This section asks which of 10 crystals of space group C2/m that contain oxygen reaches a band gap of 0.5 eV, to within 0.1 eV. Candidates are calculated one by one with LDA in Quantum ESPRESSO. The geometries used here come from an earlier relaxation with PBEsol.

The mean atomic mass of each candidate is already known and listed below.

```
candidate   mean atomic mass (u)
KSc2AgO4                   37.61
HfTi3O8                    37.51
ScInSi2O7                  29.81
Ga2InCu3O6                 45.07
Sr6Si2SO                   62.99
CaV2O6                     26.44
Li3AlGa2O6                 23.60
GaIn2Cu3O6                 48.83
Ti3VO8                     26.88
Sr2HfRuO6                  55.08
```

Earlier results for crystals of space group C2/m that contain oxygen show that those with a higher mean atomic mass mostly have a smaller band gap. This guides the choice of candidates.

1. The first calculation is for Ga2InCu3O6. It yields a band gap of 0.7 eV.
2. Since the result is too high, GaIn2Cu3O6 is chosen next for its higher mean atomic mass of 48.83 u. It yields 0.5 eV.

The target was 0.5 eV, and this result lies within the tolerance. This crystal is therefore the one that was sought.